**Screening the surface energy of films with (11-20) faces**

Among 12 films with (11-20) faces, we seek one whose surface energy is 3.1 J/m² within 0.1 J/m², calculating candidates one by one with r2SCAN in the unnamed code.

Values of the mean nearest-neighbour distance, known from earlier calculations, are given for each candidate in the table below.

```
candidate,crystal structure,film,mean nearest-neighbour distance (Å)
CuGeAsSe(11-20),R3m,7.9 Å,2.3707
Al2GaIn2P5(11-20),R3m,8.0 Å,2.3739
Ti6NO2(11-20),P-31m,10.2 Å,2.0392
BaHfAs2(11-20),R-3m,6.0 Å,2.7885
TiCrC2(11-20),R-3m,4.4 Å,1.9768
Ga2InAs2P(11-20),P3m1,6.2 Å,2.4324
TaNbC2(11-20),P-6m2,5.5 Å,2.0775
ScInCdO4(11-20),R3m,5.1 Å,2.0433
Co2NiSi6(11-20),P-3m1,7.5 Å,2.2885
MoN(11-20),P6_3/mmc,4.3 Å,2.0688
ScInO3(11-20),R3c,5.4 Å,2.0306
Mg3N2(11-20),R-3c,8.1 Å,2.0382
```

Among films with (11-20) faces, a larger mean nearest-neighbour distance mostly goes with a lower surface energy, according to earlier results. The search uses this trend to pick the next candidate. For Al2GaIn2P5(11-20), the first candidate, the result is 0.8 J/m². This is too low, so a crystal with a smaller mean nearest-neighbour distance is next: TiCrC2(11-20), with 1.9768 Å. It gives 3.1 J/m². This is the crystal that matches 3.1 J/m², found after two runs.